## Band gap of Ga3AlN4 (P3m1) as a function of biaxial strain in the (0001) plane

This search uses GLLB-SC in GPAW to find out at which biaxial strain in the (0001) plane the band gap of Ga3AlN4 (P3m1) comes to 3.929 eV, within 0.006 eV. The structures used here had been relaxed beforehand with a different method, LDA. Runs can be done only at -0.5, 0, +0.5 and +1 %, and at no other settings.

The first run, at 0 %, gives 4.027 eV. The value is too high so far. One run is not enough to tell which direction helps, so we try +1 % next, which gives 3.932 eV. This result is within tolerance, and the search is done.